Among 12 crystals of space group R-3m, one with a mean nearest-neighbour distance of 2.184 Å is sought. The tolerance is 0.030 Å. Calculations use PET-OMat-S in UPET and cover one candidate per run. The table lists the known mean atomic mass of each candidate.

| candidate | mean atomic mass (u) |
|---|---|
| Al4CuRu | 45 |
| MgAl2N2 | 21 |
| Ru | 101 |
| TiNbC2 | 41 |
| MnCu | 59 |
| Nb7Co6 | 77 |
| Co3PtSnS2 | 79 |
| LiCoO2 | 24 |
| Co3Ru4 | 83 |
| SrSnSe2 | 91 |
| GeSn5N8 | 56 |
| Ni3Cu | 60 |

The choice of candidates relies on earlier results for crystals of space group R-3m. There, the mean nearest-neighbour distance mostly rises with the mean atomic mass. Those with a higher mean atomic mass mostly have a larger mean nearest-neighbour distance. Run 1: Co3PtSnS2. Result: 2.290 Å. The last result is too high. A crystal with a lower mean atomic mass is next. This is Nb7Co6, with a mean atomic mass of 77 u. It gives 2.566 Å. The rule of thumb fails for Nb7Co6. Its result lies further from the target. Other factors besides the mean atomic mass matter. Since the value is too high, Al4CuRu follows. Its mean atomic mass of 45 u is lower. The calculation gives 2.522 Å. Since the value is too high, MgAl2N2 follows. Its mean atomic mass of 21 u is lower. The calculation gives 2.017 Å. By a straight line through the last two points, the target needs a mean atomic mass of about 29 u. Of the remaining crystals, LiCoO2 is closest with 24 u. It yields 1.972 Å. With LiCoO2, the value moved the wrong way. So the mean atomic mass alone does not decide the outcome. Since the value is too low, TiNbC2 follows. Its mean atomic mass of 41 u is higher. The calculation gives 2.201 Å. This crystal is the one sought. The search ends after six runs.